Task: find the strain along [001] under uniaxial stress at which YPtBi (half-Heusler) has a density of 10.601 g/cm³ (tolerance 0.007 g/cm³). Calculations are run with PW91 in Quantum ESPRESSO 7.5. Only the settings -0.8, 0, +0.8 and +1.6 % are available for calculation.

A first run at 0 % gives 10.652 g/cm³. Because stretching a crystal usually lowers its density, and the value obtained so far is too high, the search was moved to +1.6 %. This run gave 10.585 g/cm³. The results at 0 % and +1.6 % bracket the target. +0.8 %, between them, gives 10.619 g/cm³. The results for the neighbouring settings +0.8 % and +1.6 % enclose the target of 10.601 g/cm³, but neither lies within the tolerance, so no suitable setting was found. The nearer of the two is +1.6 %, which gave 10.585 g/cm³. Interpolating linearly, the target is reached at about +1.22 %.